Matching a wanted minimum direct gap within crystals that contain beryllium

Among 10 crystals that contain beryllium, one with a minimum direct gap of 3.189 eV, within 0.100 eV, is sought. Calculations use PBEsol in FLEUR MaX-R8.1, for one candidate at a time. These calculations start from structures relaxed beforehand with r2SCAN. The mean atomic mass of each candidate is already known. The table lists it.

```
candidate  structure  mean atomic mass (u)
ZnBeGe2N4        I-4                  34.5
Be5CdTe6        P31m                  76.9
Be2TeSe        I-42d                  56.1
BeSnP2         I-42d                  47.4
ZnBeS2           R3m                  34.6
ZnBeTe2         P3m1                  82.4
BeO        rock salt                  12.5
MgBe2N2        P-3m1                  14.1
BeGeN2         I-42d                  27.4
ZnBeS2         I-42d                  34.6
```

In earlier results for crystals that contain beryllium, the mean atomic mass and the minimum direct gap mostly move in opposite directions. A higher mean atomic mass thus points to a smaller minimum direct gap. This guides the choice.

BeSnP2 is calculated first. It gives 1.041 eV. This is too low. So a crystal with a lower mean atomic mass is next: BeGeN2, with a mean atomic mass of 27.4 u. It gives 3.193 eV. This is the crystal that was looked for. The search took two runs.